**Strain along [010] under uniaxial stress as a handle on the mean nearest-neighbour distance of Ni2PdPtSi4 (Pm)**

In this exercise, the strain along [010] under uniaxial stress is varied until the mean nearest-neighbour distance of Ni2PdPtSi4 (Pm) lies within 0.001 Å of 2.351 Å. The mean nearest-neighbour distance is calculated with PBEsol in CP2K 2026.2. The settings that can be run are 0, +1.5, +3 and +4.5 %, and nothing in between.

Starting at 0 %, the result is 2.346 Å. So far the result is too low, and it is known that stretching a crystal usually moves its atoms apart. The search therefore continues with +1.5 % and obtains 2.348 Å. Continuing in the same direction, a run at +4.5 % yields 2.355 Å. A straight line through the last two runs reaches the target at about +2.8 %. The nearest available setting is +3 %, which gives 2.351 Å. This result lies within the tolerance, and the search ends here.